## Target mean nearest-neighbour distance for Nb3W3C2N4 (Cm): search over the biaxial strain in the (001) plane

We search for the biaxial strain in the (001) plane that brings the mean nearest-neighbour distance of Nb3W3C2N4 (Cm) to 2.144 Å ± 0.001 Å. All runs use SevenNet-0 in SevenNet. The choice of setting is limited to 0, +0.75, +1.5 and +2.25 %.

At 0 %, the first run gives 2.158 Å. The search started at an end of the range. That result is too high. The remaining settings all lie on one side. We run +1.5 % next and obtain 2.144 Å. This is within the tolerance, so the search ends.